At which biaxial strain in the (0001) plane does the density of AuPd (R-3m) reach 15.652 g/cm³, within 0.020 g/cm³? Calculations with PBEsol in GPAW answer this. The possible settings are -1, -0.5, 0, +0.5 and +1 %. Values between them were not calculated.

A first calculation at 0 % yields 15.810 g/cm³. The last result was too high. In general, stretching a crystal usually lowers its density. This led to +0.5 % as the next setting, with a result of 15.735 g/cm³. A straight line through the last two runs reaches the target at about +1.05 %. The nearest available setting is +1 %. It gives 15.661 g/cm³. This is close enough to the target. The search took three runs in all.